Which of 12 crystals of four elements has a minimum direct gap of 1.394 eV, within 0.030 eV? Candidates are calculated one at a time with PBE in SIESTA. For the structures, a prior PBE+D3(BJ) relaxation was used. For guidance, the table gives the known mean atomic mass of every candidate.

| candidate | structure | mean atomic mass (u) |
|---|---|---|
| W2Mo2Se5S3 | P3m1 | 87.6 |
| WMoSe2S2 | P-6m2 | 83.6 |
| ZrHf3Se5S3 | P3m1 | 93.1 |
| W2MoSe2S4 | Cm | 83.3 |
| W2Mo2SeS7 | Cm | 71.9 |
| WMoSe2S2 | Cm | 83.6 |
| WMoSe2S2 | Pm | 83.6 |
| ScSb3Te4Se2 | Pm | 107.9 |
| NaLiNb2Br12 | Pc | 73.4 |
| MgPbSeS | P-6m2 | 85.6 |
| YVBr2N2 | R3m | 54.6 |
| WMoTe2Se2 | P-6m2 | 115.5 |

Within crystals of four elements, earlier results mostly pair a higher mean atomic mass with a smaller minimum direct gap. The selection follows this. Starting with ZrHf3Se5S3, the result is 1.111 eV. Below target, so the next pick is W2Mo2SeS7, whose mean atomic mass, 71.9 u, is lower. Result: 1.389 eV. Close enough to 1.394 eV. This crystal is the one, found after two runs.